Which of 12 crystals that contain gallium has a band gap of 3.5 eV, within 0.1 eV? The band gap is calculated with SCAN in VASP 6.6.1, one candidate at a time.

The mean nearest-neighbour distance of each candidate is known from earlier calculations and is listed in the following table.

| candidate | structure | mean nearest-neighbour distance (Å) |
|---|---|---|
| YGa2InN4 | I-4 | 2.026 |
| GaN | NiAs type | 2.127 |
| AlGaNi2 | Heusler | 2.471 |
| Ga2InN3 | Cm | 1.978 |
| Ga3InN4 | P-4m2 | 1.981 |
| AlGaInAs3 | Imm2 | 2.489 |
| Al2GaN3 | P3m1 | 1.895 |
| GaIn5As5N | Cm | 2.423 |
| GaAlN2 | R-3m | 2.049 |
| GaAu | P4/nmm | 2.534 |
| CsGaF4 | I-4m2 | 1.994 |
| Ga2SbP | P-4m2 | 2.467 |

In earlier results for crystals that contain gallium, the mean nearest-neighbour distance and the band gap mostly change in opposite directions: a larger mean nearest-neighbour distance is accompanied by a smaller band gap. The choice of candidates follows this trend.

A first calculation is made for GaN, giving 1.8 eV. As the value lies below the target, Al2GaN3 is selected, having a smaller mean nearest-neighbour distance of 1.895 Å. It gives 3.5 eV. This is the crystal that was sought, and the search ends after two runs.